For GaInTe2 (I222), we searched for the biaxial strain in the (001) plane yielding a volume per atom of 28.651 Å³ within 0.060 Å³, with each run calculated at the PBEsol level in GPAW. Runs can be carried out only at -1.2, 0, +1.2 and +2.4 %, with no intermediate settings.

Starting at 0 %, we obtain 28.198 Å³.

With the current value too low, the choice of the next setting follows from the fact that stretching a crystal usually gives it more volume. Accordingly, +2.4 % is calculated next and yields 29.042 Å³.

According to a linear estimate from the last two runs, the target is reached at about +1.3 %. At +1.2 %, the closest available setting, we find 28.619 Å³.

The result lies close enough to 28.651 Å³ to fall within the tolerance, and no further runs are needed.